# Tuning the volume per atom of CaHfO3 (Pnma) by biaxial strain in the (100) plane

Task: find the biaxial strain in the (100) plane at which the volume per atom of CaHfO3 (Pnma) reaches 12.248 Å³, within 0.010 Å³. Calculations with LDA in VASP answer this. Runs are possible only at 0, +0.5, +1 and +1.5 %.

Run one: 0 %, giving 12.162 Å³. The value so far is too low. Since stretching a crystal usually gives it more volume, the next setting is +0.5 %. It gives 12.242 Å³. Close enough to 12.248 Å³. The search stops after two runs.